**Selecting a crystal with a target volume per atom from crystals of the Cu3Au type that contain palladium**

Calculations with LDA in VASP 6.6.1 are used to search 8 crystals of the Cu3Au type that contain palladium for one whose volume per atom comes to 14.4 Å³, allowing a deviation of 0.1 Å³, with one candidate calculated at a time. The mean atomic mass of each candidate is already known and is listed in the table below.

| candidate | mean atomic mass (u) |
|---|---|
| Ni3Pd | 70.62 |
| InPd3 | 108.52 |
| Pd3Sn | 109.49 |
| AlPd3 | 86.56 |
| Pd3Pb | 131.62 |
| ScPd3 | 91.05 |
| MgPd3 | 85.89 |
| TiPd3 | 91.78 |

For crystals of the Cu3Au type that contain palladium, earlier results indicate that a higher mean atomic mass mostly comes with a larger volume per atom. This relation is used to direct the search. Starting with ScPd3, the calculation gives a volume per atom of 14.9 Å³. With the value too high, the next choice is MgPd3, which has a lower mean atomic mass of 85.89 u and gives 14.5 Å³. This crystal is therefore the one that was sought, and the search ends here.